### Search for a target volume per atom among crystals that contain indium

Using PBEsol in Quantum ESPRESSO 7.5, the volume per atom is calculated for candidates from a set of 13 crystals that contain indium, one after another, until one reaches 16.4 Å³ within 0.7 Å³. Each candidate's mean atomic mass is known beforehand and appears in the following table.

| candidate | mean atomic mass (u) |
|---|---|
| InNi (P6/mmm) | 86.8 |
| Al5InN6 (R3) | 27.8 |
| InAuSn (half-Heusler) | 143.5 |
| Ga2InAs2P (I-4m2) | 72.5 |
| InCuTe2 (P3m1) | 108.4 |
| InNi2 (P6_3/mmc) | 77.4 |
| InB4Sb5 (Cm) | 76.7 |
| La2AlInO6 (R-3) | 51.6 |
| Ga3In3As2N4 (P3m1) | 63.3 |
| AlGa3In2Sb6 (P3m1) | 99.7 |
| GaInAsP (Pmm2) | 72.6 |
| Ga3InAs4 (P3m1) | 78.0 |
| GaIn2SbP2 (P3m1) | 80.5 |

The choice is guided by earlier results for crystals that contain indium, in which a higher mean atomic mass was mostly accompanied by a larger volume per atom.

For the first candidate, InCuTe2, the calculated volume per atom is 29.6 Å³. Since the result is above the target, a crystal with a lower mean atomic mass is chosen next. This is La2AlInO6, whose mean atomic mass is 51.6 u, and its result is 12.3 Å³. A straight line fitted to the previous two results reaches the target at a mean atomic mass of about 65.1 u. Of those not yet calculated, Ga3In3As2N4 (63.3 u) comes nearest and yields 16.8 Å³. This crystal meets the target of 16.4 Å³ within the tolerance, and the search ends after three runs.